### Tuning the minimum direct gap of MgZnTe2 (P3m1) through the thickness of a film with (11-20) faces

We look for the thickness of a film with (11-20) faces that gives MgZnTe2 (P3m1) a minimum direct gap of 2.036 eV, within 0.040 eV, using PBE calculations in GPAW. The available runs cover 4.5, 6.7, 8.9 and 11.2 Å and nothing in between.

At 8.9 Å, the first calculation yields 2.217 eV. The value is above the target. One point gives no direction, so we try 4.5 Å next and get 2.761 eV.

That step went the wrong way, so the next run lies on the other side, at 11.2 Å. It gives 2.060 eV. This result falls inside the tolerance, and the search stops here.